The question in this section is which of 11 crystals that contain rubidium has a mean nearest-neighbour distance of 1.9595 Å, to within 0.0400 Å. The mean nearest-neighbour distance was calculated one candidate at a time with r2SCAN in the unnamed code.

The table below gives the mean atomic mass of every candidate, which was known beforehand.

| candidate | structure | mean atomic mass (u) |
|---|---|---|
| RbZnF3 | cubic perovskite | 41.6 |
| Rb3As5O9 | P31m | 45.6 |
| Rb3W2Cl9 | P6_3/mmc | 67.4 |
| RbKBaSr5 | Amm2 | 87.5 |
| RbFeBr4 | P4/mmm | 76.8 |
| RbCeSeO | Pmm2 | 80.1 |
| RbCuAgBr4 | P4_2/mmc | 82.4 |
| CsRbCuBr4 | I-4m2 | 85.9 |
| RbK5F6 | C2/m | 32.9 |
| RbLiSe | half-Heusler | 57.1 |
| RbBiF4 | R-3m | 61.7 |

In earlier results for crystals that contain rubidium, the mean atomic mass and the mean nearest-neighbour distance mostly rise together, with a higher mean atomic mass going with a larger mean nearest-neighbour distance, and this guided the choice.

1. First, RbBiF4 was calculated, and the result is 2.3981 Å.
2. Since the result is too high, I moved to Rb3As5O9, whose mean atomic mass is lower at 45.6 u, and this gives 1.9390 Å.

This lies close enough to the target of 1.9595 Å, so the search ended with this crystal after two runs.